## Protocol: selecting one of the crystals of three elements by its transverse speed of sound

Which of 12 crystals of three elements has a transverse speed of sound of 2.3 km/s, within 0.1 km/s? I calculate the transverse speed of sound candidate by candidate with PET-OMat-S in UPET. The table lists the known mean atomic mass of each candidate.

| candidate | structure | mean atomic mass (u) |
|---|---|---|
| ScAlSb2 | P3m1 | 78.86 |
| Zn3Pt3Sn2 | Pm | 127.35 |
| Fe2TeSe | R-3m | 79.57 |
| CrFe3O6 | R3 | 31.55 |
| Rb2WCl6 | Fm-3m | 63.05 |
| AlCo2Pt | I4/mmm | 84.98 |
| HfCrN2 | Imm2 | 64.62 |
| AlGa4As5 | Cm | 68.05 |
| HgZnTe2 | P6_3mc | 130.29 |
| Zr7WN8 | P-3m1 | 58.40 |
| BaCaH4 | Pmn2_1 | 30.24 |
| ZnNiPt2 | C2/m | 128.56 |

Earlier results for crystals of three elements show that those with a higher mean atomic mass mostly have a lower transverse speed of sound. I use this to guide the choice of the next candidate. For the first candidate, Zr7WN8, the result is 3.7 km/s. The last value is too high. I continue with Zn3Pt3Sn2, whose mean atomic mass of 127.35 u is higher, and get 1.5 km/s. With the result below the target, I go to a lower mean atomic mass and calculate AlCo2Pt (84.98 u). It gives 2.3 km/s. This crystal is the one I was looking for, so the search ends here.